Search across crystals that contain bismuth for a given band gap

Target: a band gap of 2.08 eV, within 0.09 eV, among 8 crystals that contain bismuth. Candidates are calculated sequentially with LDA+U in GPAW with local orbitals. The geometries used here were obtained from an earlier relaxation with PBE.

Below, the candidates are listed together with their mean atomic mass, which is known beforehand.

| candidate | mean atomic mass (u) |
|---|---|
| AlBiO3 (R3m) | 56.8 |
| ScBiO3 (R3m) | 60.4 |
| ScFeBi2O6 (R3) | 61.5 |
| GaFeBi2O6 (R3) | 64.0 |
| RuBiO3 (R3m) | 71.6 |
| AlFeBi2O6 (R3) | 59.7 |
| MnBiO3 (R3m) | 62.4 |
| InFeBi2O6 (R3) | 68.5 |

The search draws on a trend seen in earlier results for crystals that contain bismuth, where a higher mean atomic mass mostly comes with a smaller band gap. First, RuBiO3 is calculated, giving 0.00 eV. The last result is short of the target, so the search moves to ScFeBi2O6, which has a lower mean atomic mass (61.5 u). It returns 2.12 eV. The value is close enough to 2.08 eV, so this is the crystal required.